Finding a wanted density among crystals that contain oxygen

Here we go through 11 crystals that contain oxygen, calculating the density of one at a time with AM05 in VASP 6.6.1, until one reaches 2.4 g/cm³ within 0.2 g/cm³.

Below, each candidate is shown with its mean atomic mass, which is known beforehand.

| candidate | mean atomic mass (u) |
|---|---|
| Bi2SO2 (Pnnm) | 96.4 |
| TiIrW2O8 (Cmm2) | 61.3 |
| YScV2O8 (I-4) | 30.3 |
| PdRhO2 (R-3m) | 60.3 |
| InPb2SbO6 (P4/mmm) | 74.7 |
| Li2VBiO6 (R3) | 37.0 |
| La3AlO (Pm-3m) | 91.9 |
| ZnO (rock salt) | 40.7 |
| Mg2ZrTiO6 (P4/mmm) | 28.4 |
| InCuO2 (P3m1) | 52.6 |
| Be4S3O (P-43m) | 18.5 |

Earlier work on crystals that contain oxygen shows that their densities mostly grow with their mean atomic masses, so the mean atomic mass of a candidate is a fair guide to its density.

For Bi2SO2, the first candidate, the density is 9.2 g/cm³. Too high, so we pick a lower mean atomic mass. For Mg2ZrTiO6, with 28.4 u, we get 3.8 g/cm³. We need a lower value, so we choose Be4S3O with its lower mean atomic mass of 18.5 u. It gives 2.5 g/cm³. The search ends here, since this crystal is the one sought.